Using PBEsol in VASP, we calculate the ionisation energy of 14 single layers one at a time until we find one that reaches 7.1 eV within 0.1 eV.

Each candidate's band gap is already available from earlier calculations, and the table below sets these values out.

```
candidate  band gap (eV)
GeSnPI               1.0
TiS3                 0.2
ZnSnI6               0.9
CuTe2I               1.0
CrCoS2Br2            0.0
Al3BN4               3.0
HgCl2                2.5
HfO2                 4.9
ZnGeBr6              1.5
MgGeBr5Cl            1.8
MnCdBr3Cl            1.7
PbAsSe               0.8
ZrHfSnS6             1.0
Sn3Te2S4             0.7
```

Since earlier results for single layers mostly pair a larger band gap with a higher ionisation energy, we can use the band gap to steer the search among these candidates.

Our first choice is ZnSnI6, for which we obtain 6.1 eV.

To raise the result, a candidate with a larger band gap is selected: HgCl2 (2.5 eV), giving 7.5 eV.

A linear estimate from the last two results places the target near a band gap of 2.0 eV. Among those left, MgGeBr5Cl comes closest with 1.8 eV, and the calculation gives 7.1 eV.

With this result inside the tolerance, we have found the crystal we were looking for.